To find where the volume per atom of IrTe2 (C2/m) equals 23.778 Å³ within 0.030 Å³, we vary the biaxial strain in the (001) plane and calculate each setting with PBEsol in VASP. We compute this quantity only at -1, 0, +1 and +2 %.

The first run, at +2 %, gives 23.972 Å³.

The value so far is too high. Since stretching a crystal usually gives it more volume, the next run uses +1 %, which gives 23.774 Å³. With this value inside the tolerance around the target of 23.778 Å³, the search concludes.